## Which of the crystals that contain aluminium has the Debye temperature we want

Among 12 crystals that contain aluminium, which one has a Debye temperature of 442.2 K, within 20.0 K? We calculate the Debye temperature one candidate at a time with MACE-MPA-0 in MACE 0.3.16. Earlier calculations provide the volume per atom for all of the candidates, collected in this table:

```
candidate	volume per atom (Å³)
ScAl3In2N6 (P3m1)	13.02
LaNbAlPbO6 (F-43m)	12.44
TiAlIr4 (F-43m)	16.02
Al2CoCu (P4/mmm)	12.27
AlNO4 (I-4)	11.34
Ti2AlNiCu12 (Fmm2)	12.58
Al6GaInN8 (C2/m)	9.26
Al5Co (P4/mmm)	14.74
AlCuW (Imma)	13.57
Al7Si7Ge2 (P3m1)	22.94
Mn2AlGaSn2 (P4mm)	17.84
ZnAl5O8 (F-43m)	9.51
```

For crystals that contain aluminium, earlier results show that the volume per atom and the Debye temperature mostly move in opposite directions, with a larger volume per atom going along with a lower Debye temperature, and that guides the search.

The first candidate is AlNO4, with a Debye temperature of 522.8 K. The value lies above the target. A crystal with a larger volume per atom should help, so ScAl3In2N6 (13.02 Å³) is next, giving 516.2 K. We're above the target, so we pick Al5Co, whose volume per atom of 14.74 Å³ is larger. That gives 438.8 K. That settles it: this crystal is the one we were looking for.